The task is to find the thickness of a film with (111) faces at which Pd (fcc) has a density of states near the Fermi level of 2.38 states/eV per atom, to within 0.01 states/eV per atom. The calculations use LDA in FLEUR. The atomic positions and cell shapes come from an earlier relaxation with r2SCAN. Only the following settings are available for runs: 4.5, 8.9, 13.4 and 17.9 Å.

At 8.9 Å, the starting point, the result is 2.42 states/eV per atom.

Too high, but a single point says nothing about the slope. We therefore run at 13.4 Å, which gives 2.38 states/eV per atom.

Since this is within the tolerance, the search is finished after two runs.